### Solution: choosing the share of S replaced by As that gives Cu2WS4 (sheet) its wanted gap between filled and empty levels

For Cu2WS4 (sheet), find the share of S replaced by As at which the gap between filled and empty levels comes to 1.80 eV within 0.09 eV. Each run is a calculation with r2SCAN in GPAW. At settings other than 0, 6.25, 12.5 and 25 %, no runs are possible.

At 12.5 %, the first run gives 0.27 eV.

That is too low, and one run alone does not show which way to go, so a second run is made at 25 %. It gives 0.00 eV.

Wrong direction: the value moved away from the target, so 0 % is tried on the other side and gives 1.75 eV.

The search therefore ends here, after three runs, with a result close enough to 1.80 eV.